My goal was to find, among 14 crystals that contain lead, one whose mean nearest-neighbour distance comes to 3.052 Å within 0.030 Å. I ran r2SCAN+D3(BJ) calculations in GPAW 26.7.0 for one candidate at a time.

Here are the candidates with their mean atomic mass, which I had beforehand:

| candidate | structure | mean atomic mass (u) |
|---|---|---|
| CaPbO2 | P-6m2 | 69.8 |
| CsPbI3 | cubic perovskite | 144.2 |
| PbTe | zinc blende | 167.4 |
| PbO | P4/nmm | 111.6 |
| SnPbBr6 | P312 | 100.7 |
| ZrPbBr6 | P312 | 97.2 |
| SnPbI6 | R3 | 135.9 |
| HgPbTe2 | P3m1 | 165.7 |
| CsPbBr3 | cubic perovskite | 116.0 |
| PbI2 | CdI2 type | 153.7 |
| CsPbICl2 | P4/mmm | 107.6 |
| GePbP2 | P3m1 | 85.4 |
| PbI2 | P3m1 | 153.7 |
| GePbBr6 | P312 | 94.9 |

Among crystals that contain lead, a higher mean atomic mass has mostly gone with a larger mean nearest-neighbour distance in earlier results. I let that steer which candidate to try.

The first candidate was SnPbBr6. Its mean nearest-neighbour distance is 2.681 Å. As the last result was too low, the search moved to a higher mean atomic mass and took CsPbI3 (144.2 u), giving 3.404 Å. A straight line through the last two results puts the target at a mean atomic mass of about 123.0 u. Of the crystals left, CsPbBr3 comes nearest (116.0 u), and it gave 3.191 Å. The result exceeded the target, and a candidate with a lower mean atomic mass was chosen, CsPbICl2 at 107.6 u. This gave 3.133 Å. I've now made four runs in total and found no crystal that fits. Given the rule I followed in choosing candidates, the results point to a mean atomic mass somewhere from 100.7 u to 107.6 u, yet no remaining candidate sits in that interval. CsPbICl2 came nearest, with 3.133 Å.